At which share of Si replaced by Hf does the volume per atom of Si3GeO8 (C2/m) reach 10.290 Å³, within 0.200 Å³? Calculations with PBEsol in VASP 6.6.1 answer this. The settings available for runs are 0, 33.3, 66.7 and 100 %, and no others.

A run at 33.3 % comes first. It gives 9.282 Å³.

The value is too low. With one point the direction is unclear. At 0 %, the second run gives 8.237 Å³.

A straight line through the last two runs reaches the target at about 65 %. The nearest available setting is 66.7 %. It gives 10.371 Å³.

This is within the tolerance of the target, 10.290 Å³. The search ends here, after three runs.